**Searching over strain along [100] under uniaxial stress for a target Fermi velocity in TiSiS2 (Pmm2)**

For TiSiS2 (Pmm2), we look for the strain along [100] under uniaxial stress that gives a Fermi velocity of 4.306 ×10⁵ m/s (within 0.004 ×10⁵ m/s). Calculations with PBE+D3(BJ) in VASP 6.6.1 will tell us. Runs are possible at 0, +0.5, +1 and +1.5 %, and at no other setting.

The first run is at +0.5 %. It gives 4.354 ×10⁵ m/s. We are too high, and one point says nothing about the slope. Next we run at +1 %, and get 4.314 ×10⁵ m/s. We moved toward the target but stopped short. The next run is at +1.5 %, further on. The result is 4.305 ×10⁵ m/s. That meets the tolerance. No further runs are needed. If we interpolate between runs, the exact value of 4.306 ×10⁵ m/s falls at about +1.444 %.